### Determination of the biaxial strain in the (001) plane at which Nb2AsP (Imm2) attains a specified density

The task is to find the biaxial strain in the (001) plane at which Nb2AsP (Imm2) has a density of 7.51 g/cm³, to within 0.01 g/cm³. The answer is sought through PBEsol calculations in GPAW. Results can be obtained at -2.25, -1.5, -0.75 and 0 % and at no other setting.

At 0 %, the starting point, the result is 7.42 g/cm³. Given that stretching a crystal usually lowers its density, a value that is too low points towards −1.5 %. The run at that setting gives 7.53 g/cm³. Since the results at −1.5 % and 0 % bracket the target, −0.75 %, which lies between the two, is tried next and gives 7.47 g/cm³. The search ends without a setting within the tolerance. Neighbouring settings −1.5 % and −0.75 % give results on either side of 7.51 g/cm³. Of these, −1.5 % is closer, with 7.53 g/cm³. Interpolating linearly places the target at about −1.25 %.